**Screening of crystals of space group Ima2 for a target band gap**

To identify a crystal with a band gap of 1.208 eV (tolerance 0.200 eV) among 11 crystals of space group Ima2, candidates were calculated sequentially with r2SCAN in VASP. The crystal structures had been relaxed with PBE before these calculations.

The mean atomic mass of each candidate is already known and is listed below.

| candidate | mean atomic mass (u) |
|---|---|
| SnSiO4 | 35.1 |
| Sn2SeS3 | 68.8 |
| HfSiO4 | 45.1 |
| Al2CO | 20.5 |
| MgSnAs2 | 73.2 |
| MgSnSb2 | 96.6 |
| Hf2TeS3 | 96.8 |
| Li2AlGaGe2 | 42.6 |
| HfGeO4 | 52.5 |
| KAu4GeSn | 145.5 |
| MgSnP2 | 51.2 |

The selection uses a trend from earlier results for crystals of space group Ima2: where the mean atomic mass is higher, the band gap is mostly smaller.

Starting with SnSiO4, the result is 2.944 eV. Too high. Moving to a higher mean atomic mass, the next run is Sn2SeS3 (mean atomic mass 68.8 u), with a result of 1.084 eV. Result: Sn2SeS3, with 1.084 eV. The target of 1.208 eV is met after two runs.